Screening of crystals of three elements for minimum direct gap

Calculations with LDA in GPAW 26.7.0, made for one candidate at a time, are used to identify which of 11 crystals of three elements has a minimum direct gap of 1.443 eV, within 0.050 eV.

Each candidate's volume per atom, from earlier calculations, appears in the table below.

\begin{tabular}{lrr}
\hline
candidate & structure & volume per atom (Å³) \\
\hline
MgPb2Se3 & P-3m1 & 24.893 \\
AlInP2 & R3m & 22.241 \\
CaMg2Sb2 & P-3m1 & 26.744 \\
CoAsS & P2\_13 & 13.569 \\
CaAl2C2 & P-3m1 & 12.530 \\
TaRuSb & half-Heusler & 18.675 \\
ZnGa2O4 & spinel & 10.184 \\
KLaTe2 & R-3m & 35.880 \\
GaInO3 & R-3 & 10.951 \\
CuBS2 & I-42d & 13.439 \\
Be2SeS & P-4m2 & 15.136 \\
\hline
\end{tabular}

Earlier results for crystals of three elements show that those with a larger volume per atom mostly have a smaller minimum direct gap, and this guides the choice.

Calculation begins with ZnGa2O4, which gives 2.760 eV. This is too high, so a crystal with a larger volume per atom comes next: CaMg2Sb2, whose volume per atom is 26.744 Å³. It gives 1.410 eV. With this value inside the tolerance, the search is complete after two runs.